Searching crystals that contain selenium for a wanted net spin moment per atom

Among 8 crystals that contain selenium, the one with a net spin moment per atom of 0.22 μB is to be found, to within 0.02 μB. The candidates are calculated one at a time in VASP 6.6.1 with r2SCAN. Before these calculations, the crystal structures had been relaxed with rVV10.

For each candidate, the density of states near the Fermi level has been calculated before. The values are as follows.

<table>
<tr><th>candidate</th><th>structure</th><th>DOS within 0.2 eV of the Fermi level (states/eV per atom)</th></tr>
<tr><td>VSe2</td><td>P-3m1</td><td>0.49</td></tr>
<tr><td>Zr2MoSe6</td><td>C2/m</td><td>0.36</td></tr>
<tr><td>NbFeSe2S2</td><td>P-6m2</td><td>0.62</td></tr>
<tr><td>CrSe2</td><td>P-3m1</td><td>0.50</td></tr>
<tr><td>ReWTe2Se2</td><td>P3m1</td><td>0.31</td></tr>
<tr><td>VPtSe2S2</td><td>C2/m</td><td>0.41</td></tr>
<tr><td>NbFeTe2Se2</td><td>P-6m2</td><td>0.64</td></tr>
<tr><td>MoSn2Se6</td><td>C2/m</td><td>0.35</td></tr>
</table>

In earlier results for crystals that contain selenium, crystals with a higher density of states near the Fermi level mostly showed a larger net spin moment per atom. Candidates are therefore picked with this trend in mind.

A value of 0.17 μB is obtained for ReWTe2Se2, the first candidate.

This result is too low, so a crystal with a higher density of states near the Fermi level is chosen next: MoSn2Se6, whose density of states near the Fermi level is 0.35 states/eV per atom. It gives 0.17 μB.

The result lies below the target. For this reason VPtSe2S2 is taken next, as its density of states near the Fermi level is higher (0.41 states/eV per atom). A value of 0.20 μB is obtained.

Since the result is close enough to the target, 0.22 μB, this crystal is taken as the answer.